At which share of Mg replaced by Sc does MgB2 (P6/mmm) have a density of 2.9 g/cm³? We accept a deviation of 0.1 g/cm³. The calculations use PET-OMAD-S in UPET. The available settings are 0, 25, 50, 75 and 100 %. No other values can be used.

The first run is at 50 %. It gives 3.2 g/cm³. This is too high. One run does not show which way to go. So we make a second run at 75 %. It gives 3.5 g/cm³.

A straight line through the last two runs reaches the target at about 25 %. The nearest available setting is 25 %. It gives 3.0 g/cm³. The result is within the tolerance. The search is done.